## Setting the minimum direct gap of BaS (rock salt) by varying the biaxial strain in the (110) plane

At which biaxial strain in the (110) plane does the minimum direct gap of BaS (rock salt) come to 2.213 eV, within 0.008 eV? This is determined with vdW-DF-cx in SIESTA 5.4.2. Calculations are available for -2.4, -1.6, -0.8 and 0 % only.

Starting at 0 %, a value of 2.369 eV is obtained. The first run was made at the extreme setting and gave a value that is too high, so only settings on one side remain. The next run, at -1.6 %, gives 2.269 eV. The target is estimated at about -2.50 % by a straight line through the last two points. A run at -2.4 %, the nearest available setting, gives 2.212 eV. This is within the tolerance, and the search is ended.

All runs described above are listed below in the order in which they were made.

\begin{tabular}{lr}
\hline
strain (\%) & minimum direct gap (eV) \\
\hline
0 & 2.369 \\
-1.6 & 2.269 \\
-2.4 & 2.212 \\
\hline
\end{tabular}